Candidates from 12 crystals that contain nitrogen are calculated one by one with r2SCAN+D3(BJ) in the unnamed code until one has a bulk modulus of 139.3 GPa within 8.0 GPa.

Values of formation energy for all candidates, taken from earlier calculations, are as follows.

```
candidate           formation energy (eV/atom)
Ca6GaN5 (P6_3/mcm)                      -1.039
AsNF2 (Cmc2_1)                          -1.089
Sc3In2N5 (I4/mmm)                       -1.343
Sc3GaIn2N6 (R3)                         -1.121
HgH4C3NCl2 (P-1)                        -0.316
YScInN3 (P3m1)                          -1.403
Ba6GaN5 (P6_3/mcm)                      -0.672
Al3Ga2InN6 (P31m)                       -1.056
Au2C2SN2O (Pm)                           0.100
Sr6GaN5 (P6_3/mcm)                      -0.827
HgH4C3I2N (P-1)                         -0.234
Sc2AlInN4 (Cm)                          -1.404
```

Earlier results for crystals that contain nitrogen show that those with a higher formation energy mostly have a lower bulk modulus, which guides the choice.

For the first candidate, Al3Ga2InN6, the bulk modulus is 197.0 GPa. Being too high, the result calls for a higher formation energy. Sr6GaN5, with -0.827 eV/atom, gives 68.7 GPa. Linearly, the last two results point to a formation energy of about -0.953 eV/atom. Among the remaining candidates, Ca6GaN5 (-1.039 eV/atom) is closest. It gives 81.5 GPa. The search ended with no match. The guiding rule and the results so far place the formation energy of the wanted crystal between -1.056 eV/atom and -1.039 eV/atom. No untried candidate lies in this interval. Closest result: Al3Ga2InN6, with 197.0 GPa.